The goal is a density of 5.03 g/cm³, within 0.20 g/cm³. The candidates are 11 crystals of space group R-3c. We compute them one by one using PBE in VASP. The mean atomic mass is available for all candidates. Here are the values:

\begin{tabular}{lr}
\hline
candidate & mean atomic mass (u) \\
\hline
Hf2Br3 & 119 \\
Sc3H2 & 27 \\
Al & 27 \\
Ba2F3 & 66 \\
Mg2O3 & 19 \\
Be & 9 \\
HfB3 & 53 \\
Bi3Br2 & 157 \\
Be3I2 & 56 \\
Pb3Se & 175 \\
Zr3S2 & 68 \\
\hline
\end{tabular}

Earlier results for crystals of space group R-3c show a trend. Those with a higher mean atomic mass mostly have a higher density. We use this to guide the choice.

The search begins with Al. Its density is 2.55 g/cm³.

Below target. We go to Zr3S2, with its higher mean atomic mass of 68 u, and get 5.65 g/cm³.

Fit a line through the two latest results. It suggests a mean atomic mass of roughly 60 u. Among the rest, Be3I2 is closest with 56 u. That gives 3.40 g/cm³.

The last two results define a straight line. That line reaches the target near a mean atomic mass of 65 u. So we take Ba2F3, at 66 u, and get 4.38 g/cm³.

Here is where the search ends. The results so far, together with the rule we searched by, put the wanted crystal at a mean atomic mass between 66 u and 68 u. None of the untried candidates falls in that window. The closest we got was Zr3S2, at 5.65 g/cm³. That took four runs in total.